# Finding the share of Te replaced by S that gives Sb4Te3Se3 (single layer) a chosen mean nearest-neighbour distance

The task here is to find the share of Te replaced by S at which the mean nearest-neighbour distance of Sb4Te3Se3 (single layer) comes to 2.5945 Å, within 0.0080 Å. We answer it by calculation with LDA in VASP. For this question the available settings are 0, 16.7, 50, 83.3 and 100 %, and the answer must be drawn from among them.

The search starts at 50 %, where the calculation gives 2.6644 Å.

Too high, then. To learn which way the value moves, a second run is made at 0 %, yielding 2.7585 Å.

By a linear estimate from the two latest runs the target lies at about 87 %, so the next run is made at 83.3 %, the nearest setting available. It gives 2.6155 Å.

Drawing a straight line through the last two results, we expect the target at about 96 %. The closest setting we can use is 100 %. It gives 2.5952 Å.

This is close enough to the target, and no further run is needed.